**Fe4Co5Pt (Cmmm): choosing the strain along [001] under uniaxial stress to reach a target transverse strain**

This section describes a search: at which strain along [001] under uniaxial stress does the transverse strain of Fe4Co5Pt (Cmmm) come to 0.19 %, within 0.04 %? The calculations were done with PET-OMat-S, using UPET. Keep in mind that calculations can be run only at -1, -0.5, +0.5 and +1 %, so the answer has to be one of these settings.

Our starting point is +1 %, which gives -0.36 %.

The result so far is too low, and a crystal that is stretched in one direction usually shrinks across it. On that basis the search continues with -0.5 %, which returns 0.19 %.

This meets the target of 0.19 % within the tolerance, so no further runs are needed.